For SnSeS (P3m1), which biaxial strain in the (0001) plane gives a band gap of 1.670 eV, within 0.020 eV? I find out by running PBE0@PBE calculations in GPAW 26.7.0. The crystal structures come from an earlier relaxation with r2SCAN+D3(BJ). For this exercise, runs are possible at -2.4, -1.2, 0, +1.2 and +2.4 % only.

The first calculation is at +1.2 %. It gives 1.868 eV.
This is too high, and one run does not tell me which way to go. So I make a second run at +2.4 %, which gives 1.920 eV.
By a straight line through the two most recent points, the target lies at about −3.4 %. At −2.4 %, the closest setting I can use, I get 1.545 eV.
Drawing a straight line through the last two results, I expect the target near −0.8 %. I run the closest available setting, −1.2 %, and get 1.665 eV.
That is within the tolerance, which ends the search.

For reference, I collect every run from the steps above in the following table, in the order in which they were made.

| strain (%) | band gap (eV) |
|---|---|
| 1.2 | 1.868 |
| 2.4 | 1.920 |
| −2.4 | 1.545 |
| −1.2 | 1.665 |